## Adjusting biaxial strain in the (0001) plane to reach a chosen density in Nb5MoN6 (P-6m2)

Target: a density of 9.02 g/cm³ for Nb5MoN6 (P-6m2), within 0.02 g/cm³. To get there, the biaxial strain in the (0001) plane is changed and each run is calculated in VASP with LDA. We can set up runs at -3, -2, -1 and 0 % and at no other setting.

Run 1, at 0 %, yields 8.76 g/cm³. Stretching a crystal usually lowers its density. With the value too low, that points to -1 % as the next setting. Result: 8.89 g/cm³.

The last two runs, joined by a straight line, put the target near -2.0 %. Next is -2 %, the nearest available, with 9.01 g/cm³. This meets the target of 9.02 g/cm³. Search ends.